Task: find which of 11 crystals that contain aluminium has a band gap of 5.5 eV, within 0.2 eV. The band gap is calculated for one candidate at a time with r2SCAN in VASP 6.6.1. All structures were first relaxed with PBEsol and then used as input.

Candidates and their known mean atomic masses:

```
candidate          mean atomic mass (u)
Al2Ga2AsP3 (Amm2)                    45
AlWN2 (P3m1)                         60
Al2Ni7Pb2 (P-6m2)                    80
Zr2AlSb (Pmn2_1)                     83
Al3As2N (I-4m2)                      41
Al6CoRu3 (P3m1)                      52
LaScAl2O6 (P-3m1)                    33
AlIn2SbAs2 (Imm2)                    88
Li2AlGaO4 (C2/m)                     22
AlN (rock salt)                      20
Sc5Al3N8 (Cmm2)                      26
```

Guiding rule, from earlier results for crystals that contain aluminium: the mean atomic mass and the band gap mostly move in opposite directions, so a higher mean atomic mass points to a smaller band gap.

First candidate: Sc5Al3N8. Calculated band gap: 1.0 eV.

This is too low, so a crystal with a lower mean atomic mass is next: AlN, with 20 u. It gives 5.4 eV.

The value agrees with 5.5 eV within tolerance, which identifies this crystal as the one being searched for.